This report follows a search among 12 crystals of space group P-6m2 that contain oxygen. The target is an elastic constant C11 of 154 GPa within 5 GPa, and we calculate each candidate with MACE-MPA-0 in MACE. The candidates and their volumes per atom, known from earlier calculations, appear in the table.

\begin{tabular}{lr}
\hline
candidate & volume per atom (Å³) \\
\hline
Sc2ZnGeO6 & 11.71 \\
Sc2PdSnO6 & 12.76 \\
Nb4As2O & 16.42 \\
BaCaO2 & 17.82 \\
Na2LiSbO4 & 13.42 \\
Y2MnNiO6 & 12.91 \\
GaInBi2O6 & 14.73 \\
RbCa4AsO3 & 24.96 \\
Al2CuAgO4 & 10.92 \\
La4P2O3 & 21.77 \\
In2CdSnO6 & 14.44 \\
Li2NbCuO4 & 11.75 \\
\hline
\end{tabular}

Among crystals of space group P-6m2 that contain oxygen, a larger volume per atom mostly goes with a lower elastic constant C11, according to earlier results. The search uses this to pick candidates. The first candidate is BaCaO2, and its elastic constant C11 comes out at 118 GPa. The last value lies below the target, so the next candidate needs a smaller volume per atom. We choose GaInBi2O6 (14.73 Å³), which gives 175 GPa. A linear estimate from the last two results suggests a volume per atom of roughly 15.87 Å³. The closest remaining candidate is Nb4As2O, with 16.42 Å³, whose calculation yielded 155 GPa. This crystal meets the criterion, and the search closes.